This search looked for the share of As replaced by Sb that brought the volume per atom of MgGeAs2 (I-42d) to 26.03 Å³, within 0.30 Å³, using HSE06 calculations in VASP 6.6.1. The calculations could be set up only at the following settings: 0, 25, 50, 75 and 100 %.

The first calculation was done at 50 % and gave 27.77 Å³.

The value exceeded the target, and one run alone gave no direction. A run at 25 % followed and gave 26.15 Å³. This met the target within the tolerance. In all, two runs were made.